## Screening crystals that contain oxygen for a chosen value of the Fermi velocity

To find which of 12 crystals that contain oxygen reaches a Fermi velocity of 3.16 ×10⁵ m/s within 0.20 ×10⁵ m/s, the candidates are calculated one by one with AM05 in SIESTA. From earlier calculations, the mean nearest-neighbour distance is available for every candidate. These values appear in the table that follows.

```
candidate  structure  mean nearest-neighbour distance (Å)
CdCuO2        P4/mmm                               2.0533
Pt2SeO        P4/mmm                               2.4514
CaCuO2        P4/mmm                               2.0615
LiInO         P4/mmm                               2.1646
BeNiO2          P3m1                               1.7129
CuScO2        P4/mmm                               2.0311
LiVO2           R-3m                               2.0118
LiMoO2          R-3m                               2.0722
CoPtO2          R-3m                               1.9141
CuO         P4_2/mmc                               1.9315
CuPbO2        P4/mmm                               2.1326
CuAuO2          R-3m                               1.8978
```

Among crystals that contain oxygen, a larger mean nearest-neighbour distance has mostly gone with a higher Fermi velocity in earlier results, and the choice of candidates follows this.

For CuScO2, the first candidate, the Fermi velocity comes out as 5.26 ×10⁵ m/s.

Too high a result points to a smaller mean nearest-neighbour distance, and CuAuO2, at 1.8978 Å, is calculated next, yielding 3.29 ×10⁵ m/s.

Since the result is close enough to the target of 3.16 ×10⁵ m/s, this is the crystal sought, found after two runs.